We want to know at which shear strain ε_xy the energy above the undeformed crystal of Mg2Ge (antifluorite) reaches 1.4 meV/atom, within 0.2 meV/atom. We answer this with PBEsol calculations in the unnamed code. Runs are available at +0.57, +0.86, +1.14, +1.43, +1.71 and +2 % and at no other settings.

The search opens with a run at +1.71 %, which gives 3.4 meV/atom. The value obtained so far is too high. Since the energy rises as the crystal is deformed further, the next run uses +1.43 %, which gives 2.4 meV/atom. The last step did not go far enough, although its direction was right. A run further along, at +1.14 %, yields 1.5 meV/atom. That is within the tolerance, and the search stops here, after three runs in total.

Each of the runs above appears in the table below, in the order it was made.

| strain (%) | energy above the undeformed crystal (meV/atom) |
|---|---|
| 1.71 | 3.4 |
| 1.43 | 2.4 |
| 1.14 | 1.5 |